From a set of 10 crystals that contain cadmium, a crystal with a band gap of 3.78 eV, within 0.09 eV, is to be found. For this, rSCAN calculations in VASP 6.6.1 are carried out on one candidate after another. The underlying structures are those obtained from an earlier relaxation with PBEsol.

The candidates are listed below together with their mean atomic mass, which is known in advance.

```
candidate         structure  mean atomic mass (u)
ZnCdSe2                P3m1                 83.93
Cd4Se3S               Pm-3m                 89.83
CdSeO3                 Pnma                 47.88
AlInCdSe4               I-4                 81.44
GdCd2           cubic Laves                127.36
Mg2Zn2CdS5              R3m                 45.21
Cd10Hg2Te10SeS           P1                121.35
Ga3Cd5                 R-3m                 96.40
Cd2Pb2TeSe2S         P4/mmm                119.60
CdAu3Sn                P3m1                164.41
```

Earlier results for crystals that contain cadmium show that those with a higher mean atomic mass mostly have a smaller band gap. This guides the choice of candidates.

The first crystal taken up is GdCd2, and its band gap is found to be 0.00 eV. As the value is too low, a candidate with a lower mean atomic mass is selected, namely CdSeO3, with 47.88 u. Its result is 3.79 eV. This lies within the tolerance, and the crystal is accordingly the one being looked for.